Which of 11 crystals that contain silicon has a minimum direct gap of 4.685 eV, within 0.200 eV? The minimum direct gap is calculated with mBJ in VASP 6.6.1, one candidate at a time. The crystal structures had been relaxed beforehand with r2SCAN.

Known mean atomic masses of the candidates:

| candidate | mean atomic mass (u) |
|---|---|
| SiGe2SnO8 (Cmmm) | 35.0 |
| Na2La2Si3O10 (I4/mmm) | 33.4 |
| NaCdAgSiS4 (I-4) | 49.9 |
| Si3N4 (P6_3/m) | 20.0 |
| Si3SnO8 (Pmmm) | 27.6 |
| CdSiP2 (I-42d) | 50.6 |
| LiCdAgSiS4 (I-4) | 47.9 |
| Si5Ge (Cm) | 35.5 |
| SiGeO4 (P6_3mc) | 27.5 |
| Zn4SiGeO8 (P3m1) | 35.0 |
| SiO2 (I-42d) | 20.0 |

For crystals that contain silicon, a higher mean atomic mass has mostly been found together with a smaller minimum direct gap in earlier results. The next candidate was selected on this basis.

For CdSiP2, taken first, the minimum direct gap is found to be 2.087 eV.

Too low. Next is SiGe2SnO8, whose mean atomic mass is lower (35.0 u). Result: 3.621 eV.

By the linear estimate, the mean atomic mass should be about 24.2 u. Nearest among the remaining crystals: SiGeO4, 27.5 u, giving 7.097 eV.

From a straight line through the latest two points, a mean atomic mass of about 32.7 u is expected. Na2La2Si3O10 (33.4 u) is calculated next: 4.194 eV.

This is too low, so a crystal with a lower mean atomic mass is taken next: Si3SnO8, with 27.6 u. It gives 4.739 eV.

The crystal sought is therefore this one. No further candidates were examined.